Finding the pressure that gives In4SbAsP2 (P-4m2) a chosen volume per atom

This example asks at which pressure the volume per atom of In4SbAsP2 (P-4m2) equals 26.50 Å³, to within 0.20 Å³. We answer it by calculations in MACE with MACE-MPA-0. Calculations are available only at the following settings: 0, 2, 4, 6 and 8 GPa.

A first run at 0 GPa yields 29.56 Å³.
The value so far is too high. Since pressure lowers the volume per atom, the next setting should lie on the side this indicates, so we try 4 GPa. It gives 27.75 Å³.
A linear estimate from the last two runs puts the target at about 6.8 GPa. The nearest setting we can use is 6 GPa, and it gives 27.03 Å³.
Taking the last two runs and joining them with a straight line, we expect the target at roughly 7.5 GPa. The closest available setting, 8 GPa, gives 26.39 Å³.
The search therefore ends after four runs, since the result is within the tolerance.